Which biaxial strain in the (10-10) plane gives Cs2PtC2 (P-3m1) a volume per atom of 29.771 Å³, within 0.040 Å³? Runs with PET-OMat-S in UPET are used to find it. Runs are available only at -2.25, -1.5, -0.75 and 0 %.

The first setting is 0 %. It gives 30.067 Å³. So far the result is too high. Because stretching a crystal usually gives it more volume, the search moved to -1.5 %. That run gave 29.489 Å³. A linear estimate from the last two runs puts the target near -0.77 %. The closest setting is -0.75 %, which gives 29.759 Å³. This value lies close enough to the target of 29.771 Å³. The search is complete.